We want a crystal with a band gap of 0.692 eV, to within 0.100 eV, from a list of 12 crystals of space group Cmmm that contain oxygen. The calculations, with r2SCAN in GPAW, go one candidate at a time. Here is the formation energy for each candidate, as found in earlier calculations.

| candidate | formation energy (eV/atom) |
|---|---|
| La3TiBi2O9 | -2.3672 |
| La3Al2FeO9 | -3.2736 |
| IrRuO4 | -1.0870 |
| SrLaCuO4 | -2.4499 |
| ZrHf2SiO8 | -3.3989 |
| La2ScAl3O9 | -3.4209 |
| VSnO4 | -2.2005 |
| Ta2O5 | -3.0653 |
| Mg2ZnSnO4 | -1.8420 |
| ZrHf2GeO8 | -3.2019 |
| WMoO6 | -2.1148 |
| Sr3HfPb2O9 | -2.4282 |

Previous results for crystals of space group Cmmm that contain oxygen point to a pattern. Those with a higher formation energy tend to have a smaller band gap, and this pattern steers the search.

For Mg2ZnSnO4, tried first, the band gap is 0.201 eV. The result is below the target. Turning to a crystal with a lower formation energy, we pick WMoO6 (-2.1148 eV/atom) and get 0.520 eV. Joining the last two results with a straight line points to a formation energy near -2.2619 eV/atom. The closest remaining candidate is VSnO4, at -2.2005 eV/atom, which yields 0.623 eV. The value now falls within the accepted range around the target, so this is the crystal the search was after.